## Matching a required elastic constant C13 within a set of crystals of space group P4mm

Which of 14 crystals of space group P4mm reaches an elastic constant C13 of 138.3 GPa, within 4.0 GPa, is settled by calculation. With r2SCAN in the unnamed code, the candidates are treated one at a time.

We begin from the formation energy of the candidates, available from earlier calculations and listed below.

| candidate | formation energy (eV/atom) |
|---|---|
| CuPtIrRu | -0.04 |
| CuAgIrRu | 0.16 |
| TaAlCoRu | -0.48 |
| TiAlCu2 | -0.22 |
| PtRhRu2 | -0.01 |
| TiAlAg2 | -0.15 |
| Al3CoNiRu | -0.66 |
| Cu2PtRh | -0.02 |
| ZrTi2TaN4 | -1.68 |
| WMoSi2Ge2 | -0.16 |
| TiAlPt2 | -0.93 |
| TiTaW2 | 0.00 |
| PtRhIr2 | 0.00 |
| GaCoCuRu | 0.06 |

The choice is guided by what earlier results show for crystals of space group P4mm: a higher formation energy usually comes with a higher elastic constant C13.

We begin with Al3CoNiRu and obtain 123.9 GPa.

To bring the value up, we move to a higher formation energy and take TaAlCoRu, at -0.48 eV/atom. The calculation gives 137.6 GPa.

Since the result is within the tolerance, the search has found its crystal.